### Crystals of space group I-4m2 with a target maximum zone-centre phonon frequency without LO shift: a computational search

Among 13 crystals of space group I-4m2, we seek one with a maximum zone-centre phonon frequency without LO shift of 637 cm⁻¹ within 20 cm⁻¹. The maximum zone-centre phonon frequency without LO shift is calculated for one candidate at a time with PBEsol in the unnamed code.

The following table gives the bulk modulus of the candidates, taken from previous calculations.

```
candidate    bulk modulus (GPa)
ZrHfSi2S8                 91.51
CaCoNiSn2                 79.83
In2CuSbSe2                53.81
TiTa2NbGe4               152.09
Ga3In2Sb5                 47.34
TiWO4                    195.40
ZrHfNb2N4                302.92
SrZnCuGe2                 73.61
Mg2Zn2HgSe5               54.53
Mg2Zn2CdTe5               42.16
LuTaSi2O8                221.96
Ga2InN3                  167.69
CoNiCuMo                 250.31
```

For crystals of space group I-4m2, prior data suggest that the bulk modulus and the maximum zone-centre phonon frequency without LO shift rise together: a higher bulk modulus mostly coincides with a higher maximum zone-centre phonon frequency without LO shift. This relation is used to guide the search.

The initial candidate, In2CuSbSe2, returns a maximum zone-centre phonon frequency without LO shift of 199 cm⁻¹. This result is too low, so a crystal with a higher bulk modulus is chosen next: TiWO4, with a bulk modulus of 195.40 GPa. It gives 641 cm⁻¹. This identifies the crystal sought, and no further candidates need to be examined.